# Screening sheets that contain chromium by ionisation energy

Aim: among 8 sheets that contain chromium, find one with an ionisation energy of 5.269 eV, within 0.050 eV. Candidates are calculated one by one with r2SCAN+rVV10 in the unnamed plane-wave code.

The band gap of every candidate is already known from earlier calculations. The values are these.

| candidate | form | band gap (eV) |
|---|---|---|
| CrH2O2 | single layer | 1.096 |
| CrCl3 | 2 layers | 2.508 |
| VCrP2Se8 | 2 layers | 0.332 |
| CrBr2 | single layer | 0.985 |
| Cr2InFeI4O4 | single layer | 0.347 |
| CrClO | single layer | 1.650 |
| CrSiTe3 | 3 layers | 0.764 |
| CrSBr | single layer | 1.124 |

Among sheets that contain chromium, a larger band gap has mostly gone with a higher ionisation energy in earlier results. The search uses this as a guide, within sheets that contain chromium.

1. Starting with CrClO, the result is 6.440 eV.
2. Above the target, so the search moves to a smaller band gap. CrBr2, with 0.985 eV, gives 5.286 eV.

That result meets the target of 5.269 eV, and the search stops after two runs.